# Screening crystals that contain indium for a given maximum zone-centre phonon frequency without LO shift

This section identifies which of 10 crystals that contain indium reaches a maximum zone-centre phonon frequency without LO shift of 269.93 cm⁻¹ to within 20.00 cm⁻¹. Each candidate is calculated in turn with PET-OMAD-S in UPET 0.3.1.

The table below gives the known mean atomic mass for every candidate.

```
candidate	structure	mean atomic mass (u)
V4InC3	P6_3/mmc	44
InCuTeS	R3m	85
ZrInNi2	Heusler	81
Ga2In3Sb3As2	R3m	100
Al5In2Sb2As5	R3m	70
Ga2In2SbP3	Cmm2	73
Ga3In2Sb3N8	Pm	57
LiInSi	half-Heusler	50
ScGaInN3	P2_1/m	45
LaIn	CsCl type	127
```

The choice of candidates follows a trend from earlier results for crystals that contain indium: a higher mean atomic mass mostly comes with a lower maximum zone-centre phonon frequency without LO shift. For V4InC3, the first candidate, the maximum zone-centre phonon frequency without LO shift comes out as 685.44 cm⁻¹. This is above the target, so a crystal with a higher mean atomic mass is next: Ga2In3Sb3As2, with 100 u. It gives 238.40 cm⁻¹. This is below the target, so a crystal with a lower mean atomic mass is next: InCuTeS, with 85 u. It gives 269.06 cm⁻¹. InCuTeS gives 269.06 cm⁻¹, which meets the target, and the search ends.